The task is to find, among 15 crystals of space group P-4m2, one with a band gap of 5.7 eV to within 0.2 eV. I run r2SCAN0 in VASP for one candidate after another. The geometries come from a prior relaxation carried out with PBEsol. I start from the known mean atomic mass of the candidates, listed here.

| candidate | mean atomic mass (u) |
|---|---|
| YTaO4 | 56 |
| ZrTiO4 | 34 |
| MgCdO2 | 42 |
| Ti2Pt2SiGe | 98 |
| AlBP2 | 25 |
| ZnBeS2 | 35 |
| In6SbAs2P3 | 88 |
| GaAlAs2 | 62 |
| ZnHgS2 | 83 |
| AlInP2 | 51 |
| AlBN2 | 16 |
| TaAlO4 | 45 |
| AlBSb2 | 70 |
| AlBAs2 | 47 |
| ScNbO4 | 34 |

Earlier results for crystals of space group P-4m2 show that those with a higher mean atomic mass mostly have a smaller value of band gap. I use this to choose the next candidate. The search begins with AlBAs2. Its band gap is 2.1 eV. The result is below the target. Next is AlBN2, with a lower mean atomic mass of 16 u, which gives 5.5 eV. With this crystal the search is complete after two runs.